### Finding the biaxial strain in the (001) plane that gives BaCaF4 (P4/mmm) a chosen minimum direct gap

At what biaxial strain in the (001) plane does the minimum direct gap of BaCaF4 (P4/mmm) reach 6.524 eV, to within 0.008 eV? We answer this with calculations using PW91 in ABINIT. The crystal structures used here had been relaxed beforehand with r2SCAN. We can carry out runs at 0, +1, +2 and +3 % and at no other settings.

At 0 %, the starting point, the result is 6.558 eV. Starting at an end of the range gave a value that was too high. That leaves a single direction to search in, and the next choice is +2 %. It yields 6.476 eV. A linear estimate from the last two runs puts the target near +0.8 %. The nearest setting we can use is +1 %, and it gives 6.526 eV. This meets the tolerance, and no further runs are needed.